Thickness of a film with (11-20) faces as a route to a target mean nearest-neighbour distance in Al2O3 (R3m)

Calculations with MACE-MPA-0 in MACE 0.3.16 are used to find at which thickness of a film with (11-20) faces the mean nearest-neighbour distance of Al2O3 (R3m) comes to 1.787 Å, within 0.002 Å. Runs could be performed at 4.5, 6, 7.6 and 9.1 Å and at no other settings.

A first calculation at 7.6 Å gives 1.802 Å. With the result too high and no direction yet known, a second run is made at 4.5 Å, giving 1.778 Å.

With the target bracketed by the runs at 4.5 Å and 7.6 Å, the next choice is 6 Å. It gives 1.788 Å. That result is within the tolerance, and no further runs were needed.